I looked for a crystal among 10 crystals of space group Fm-3m with an effective electron mass of 0.387 mₑ within 0.005 mₑ, calculating one candidate at a time with PBE in VASP. Previous calculations provide the band gap for all candidates, as follows:

| candidate | band gap (eV) |
|---|---|
| RbPb2IO6 | 1.91 |
| Mg2TaAlO6 | 1.56 |
| K2TaNbO6 | 1.78 |
| Cs2AgSbCl6 | 1.38 |
| Cs2AgSbBr6 | 0.88 |
| Ca2MgTeO6 | 2.58 |
| Na2NbSbO6 | 2.49 |
| Cs2NaBiI6 | 2.11 |
| Cs2AgSbI6 | 0.42 |
| Rb2NaYF6 | 6.49 |

Earlier results for crystals of space group Fm-3m show that those with a larger band gap mostly have a larger effective electron mass. I used this to choose the candidates.

Na2NbSbO6 comes first. The calculation gives 0.351 mₑ.

Below the target. Ca2MgTeO6 has a larger band gap, 2.58 eV, and gives 0.376 mₑ.

Too low. I moved to a larger band gap with Rb2NaYF6 (6.49 eV), which gives 0.516 mₑ.

The search is finished without a match. Going by the results so far and the rule that guided the search, the band gap of the wanted crystal should lie between 2.58 eV and 6.49 eV, and none of the untried candidates lies in that range. The closest result was that of Ca2MgTeO6, at 0.376 mₑ. This took three runs in total.